Exercise: at which share of Ge replaced by Se does the maximum gap near the Fermi level of GeO2 (rutile) reach 3.750 eV, within 0.070 eV? We answer this with calculations using HISS in the unnamed code. Calculations are available only at 0, 6.25, 12.5 and 25 %.

First, a run at 6.25 %. This gives 3.943 eV. The value exceeds the target. A second point is needed to see the trend. At 12.5 % we get 3.767 eV. This is within the tolerance, so the search ends.